Calculations with GFN1-xTB in tblite 0.8.0 were made, one candidate at a time, to find which of 13 crystals of space group Pm reached a transverse speed of sound of 5.829 km/s, within 0.040 km/s.

The search made use of the mean atomic mass, known for every candidate, as listed in the following table.

| candidate | mean atomic mass (u) |
|---|---|
| Al6As5P | 47.3 |
| ScAl4Ga2InP8 | 40.9 |
| AlGa3As2P2 | 56.0 |
| Si7SnC8 | 25.7 |
| Nb2Mo2Se3S3 | 71.1 |
| Ga8Sb2As3P3 | 69.9 |
| AlGa2InAsP3 | 56.1 |
| Al2Ga4As3P3 | 54.2 |
| Si5Ge6Sn | 57.9 |
| Al2Ga2SbAsP2 | 56.5 |
| Al2Ga3InP6 | 47.0 |
| AlGa2BiP4 | 62.4 |
| ZrSi4GeN8 | 27.7 |

In selecting candidates, I relied on the trend found earlier for crystals of space group Pm: those with a higher mean atomic mass mostly showed a lower transverse speed of sound.

For the first candidate, Ga8Sb2As3P3, the calculation gave a transverse speed of sound of 2.495 km/s. The result was too low. A candidate with a lower mean atomic mass was therefore chosen, Si7SnC8 at 25.7 u, and it gave 5.806 km/s. With this result the crystal being looked for had been found, after two runs.